Which of 12 films with (010) faces that contain nitrogen has a band gap of 2.49 eV, within 0.10 eV? The band gap is calculated for one candidate at a time, with PBEsol in Quantum ESPRESSO. The table below gives the mean nearest-neighbour distance for each candidate. The values come from earlier calculations.

```
candidate        crystal structure    film  mean nearest-neighbour distance (Å)
Al3Ga2InN6(010)                 Cm  14.4 Å                                 1.89
Zr3HfNbN5(010)                Imm2   4.5 Å                                 2.19
Ta3CN2(010)                   Ama2   4.5 Å                                 2.00
SiGeN2O(010)                    Cc  11.3 Å                                 1.69
TiNb2CN2(010)                 Imm2   8.7 Å                                 2.11
Zr2HfCN2(010)                 Imm2   9.1 Å                                 2.19
ScInN2(010)                   Pmmn   4.6 Å                                 2.20
TiSiN2O(010)                    Cc  11.6 Å                                 1.70
B4PN3(010)                      Cm   5.4 Å                                 1.48
Al2GaN3(010)                  Imm2   4.7 Å                                 1.83
AlBPN(010)                      Cm   7.7 Å                                 1.74
Hf4CN(010)                    Cmmm  11.3 Å                                 2.22
```

The rule for films with (010) faces that contain nitrogen is simple. A larger mean nearest-neighbour distance mostly comes with a smaller band gap. So mean nearest-neighbour distance guides the search.

The calculation for Zr2HfCN2(010) comes first. It gives a band gap of 0.00 eV. The result is below the target. We pick a crystal with a smaller mean nearest-neighbour distance. This is SiGeN2O(010), at 1.69 Å. It gives 2.47 eV. So this is the crystal we wanted. It meets 2.49 eV.